## Finding the biaxial strain in the (0001) plane at which PrTiO3 (R-3c) reaches a target volume per atom

Using VASP with PBE, we search for the biaxial strain in the (0001) plane that gives PrTiO3 (R-3c) a volume per atom of 11.94 Å³, accepting any result within 0.02 Å³ of this value. Only the settings -2, -1, 0, +1 and +2 % are admissible in the runs, which means that the search proceeds over these values alone.

The search opens with a run at 0 %, which gives 12.21 Å³. As the current result is too high and stretching a crystal usually gives it more volume, the search continues on the side this indicates, with −2 %. That run gives 11.95 Å³. The result therefore agrees with the target of 11.94 Å³ within the tolerance, and no further runs are needed.